Finding the biaxial strain in the (001) plane at which FeCo3 (Pmm2) reaches a chosen volume per atom

This part asks at which biaxial strain in the (001) plane the volume per atom of FeCo3 (Pmm2) comes to 10.41 Å³, with a tolerance of 0.01 Å³. To answer this, calculations were run with PBEsol in VASP. Calculations can only be carried out at the following settings: -1, -0.5, 0, +0.5 and +1 %.

The value at +0.5 %, the first setting tried, is 10.58 Å³. At this stage the value is too high. Since stretching a crystal usually gives it more volume, the search moved to 0 %, and the calculation there gave 10.53 Å³. A straight line through the last two runs reaches the target at about -1.20 %. The nearest setting available is -1 %, which gives 10.41 Å³. This is within the tolerance of the target, so the search ends here.